**Finding a crystal with a target electron affinity among films with (11-20) faces**

We search 9 films with (11-20) faces for an electron affinity of 3.87 eV, allowing 0.03 eV. The electron affinity of each candidate is computed separately with PBEsol+D3 in GPAW. The crystal structures had been relaxed with PBEsol before these calculations. The table lists the band gap for each candidate, taken from earlier calculations.

| candidate | crystal structure | film | band gap (eV) |
|---|---|---|---|
| SnGeSiC(11-20) | P3m1 | 7.4 Å | 0.269 |
| In2BAs3(11-20) | P3m1 | 8.0 Å | 0.682 |
| Bi2TeSe(11-20) | R-3m | 4.7 Å | 0.194 |
| AlGaInAs3(11-20) | P3m1 | 4.1 Å | 1.656 |
| Ga2InP3(11-20) | P3m1 | 5.9 Å | 0.439 |
| Ga3AsP2(11-20) | P3m1 | 7.8 Å | 1.055 |
| Zn2Cd2TeS3(11-20) | P3m1 | 8.1 Å | 1.568 |
| BeO(11-20) | wurtzite | 6.7 Å | 6.487 |
| AlGaPN(11-20) | P3m1 | 5.3 Å | 1.025 |

In earlier results for films with (11-20) faces, the band gap and the electron affinity mostly moved in opposite directions, with a larger band gap matching a smaller electron affinity. This informs which candidate comes next.

The calculation for BeO(11-20), the first candidate, yields an electron affinity of 0.51 eV.

The value is short of the target, so we pick Zn2Cd2TeS3(11-20), whose band gap is smaller at 1.568 eV. The calculation gives 3.91 eV.

From the last two results, a linear estimate points to a band gap of roughly 1.626 eV. Among those left, AlGaInAs3(11-20) is closest with 1.656 eV. It returns 3.71 eV.

The search ends without a match. From the results so far and the rule that guided the search, the wanted crystal should have a band gap between 1.568 eV and 1.656 eV, but none of the untried candidates lies in that range. The closest result was that of Zn2Cd2TeS3(11-20), at 3.91 eV.